At what biaxial strain in the (0001) plane does the volume per atom of GaBP2 (P3m1) come to 16.8 Å³ (within 0.1 Å³)? To find out, we ran MS2 calculations in GPAW. Runs can only be done at the following settings: 0, +1, +2 and +3 %.

Our first run is at +1 %, with a result of 16.2 Å³. We know that stretching a crystal usually gives it more volume. With the current value too low, that points toward +2 %, which comes out at 16.5 Å³. A linear estimate from the last two runs gives about +3.0 %. The nearest setting we can use is +3 %, and it gives 16.8 Å³. The target of 16.8 Å³ is met within the tolerance, and the search ends here.